Here is how I found the share of S replaced by Se at which Na3BS3 (C2/c) has a longitudinal speed of sound of 3.11 km/s, to within 0.01 km/s. All runs were done with PET-OMat-S in UPET 0.3.1. I should add that I can only run the calculations at 33.3, 66.7, 83.3 and 100 % and at nothing in between.

To begin with I tried 33.3 %, which gave 3.58 km/s. Because the run at the end of the range already gave too high a value, the remaining candidates all lay on one side of it. Of those, 66.7 % was next, and it gave 3.16 km/s.

This was in the right direction but still short, so I continued to 100 % and got 3.11 km/s. Since this lies within the tolerance, the search was complete after three runs.